**A target ionisation energy among films with (11-20) faces that contain sulfur**

The question is which of 14 films with (11-20) faces that contain sulfur has an ionisation energy of 5.799 eV, within 0.070 eV. We calculate the ionisation energy one candidate at a time, with PBEsol in Quantum ESPRESSO. Earlier calculations give the mean nearest-neighbour distance of each candidate, as listed below.

```
candidate           crystal structure    film  mean nearest-neighbour distance (Å)
BaCaS2(11-20)                    R-3m   8.5 Å                                2.786
Cd5TeSeS3(11-20)                  R3m   8.5 Å                                2.532
Zn2Cd3Se2S3(11-20)                R3m   6.1 Å                                2.379
CdS(11-20)                   wurtzite   8.3 Å                                2.469
Pb2TeS(11-20)                    R-3m   8.7 Å                                2.816
CdHgTeS(11-20)                   P3m1   6.6 Å                                2.552
ZnCoSO(11-20)                    P3m1   3.4 Å                                1.938
CdPb3S4(11-20)                   R-3m   6.1 Å                                2.617
Ca3SeS2(11-20)                  P-6m2  10.0 Å                                2.725
Hg2SeS(11-20)                    P3m1   6.4 Å                                2.509
MgZn3HgS5(11-20)                  R3m   3.9 Å                                2.267
ZnBe3Se2S2(11-20)                 R3m   3.6 Å                                2.085
In2CS(11-20)                      R3m   5.7 Å                                2.232
Pb2SeS(11-20)                    P3m1  10.1 Å                                2.749
```

For films with (11-20) faces that contain sulfur, earlier results suggest that where the mean nearest-neighbour distance is larger, the ionisation energy is mostly lower. That points us toward the next candidate. We start with ZnBe3Se2S2(11-20), which gives 6.433 eV. Since the value is too high, we pick a candidate with a larger mean nearest-neighbour distance. That is MgZn3HgS5(11-20), at 2.267 Å, which yields 5.990 eV. From a linear estimate based on the last two results, the target lies at a mean nearest-neighbour distance of about 2.345 Å. The nearest remaining candidate, Zn2Cd3Se2S3(11-20) with 2.379 Å, gives 5.795 eV. So this is the crystal in question, and no further candidates need to be checked.